The question here is which of 8 crystals of space group Pna2_1 that contain oxygen has a minimum direct gap of 4.8 eV to within 0.1 eV. We calculate the minimum direct gap candidate by candidate with r2SCAN, using VASP.

The mean atomic mass of each candidate is already available, as the following table shows.

| candidate | mean atomic mass (u) |
|---|---|
| MgZnO2 | 30 |
| LiGaO2 | 27 |
| Al2O3 | 20 |
| Ga2O3 | 37 |
| LiAlO2 | 16 |
| CdTiO3 | 42 |
| Sc2O3 | 28 |
| AlAgO2 | 42 |

Earlier results for crystals of space group Pna2_1 that contain oxygen show that those with a higher mean atomic mass mostly have a smaller minimum direct gap, and we use this to guide the choice among them. Calculating Ga2O3 first, we find a minimum direct gap of 3.1 eV. Since the value is too low, the next candidate should have a lower mean atomic mass. We chose Sc2O3, with 28 u, and found 4.8 eV. We find 4.8 eV for Sc2O3, which is within tolerance, so the search stops after two runs.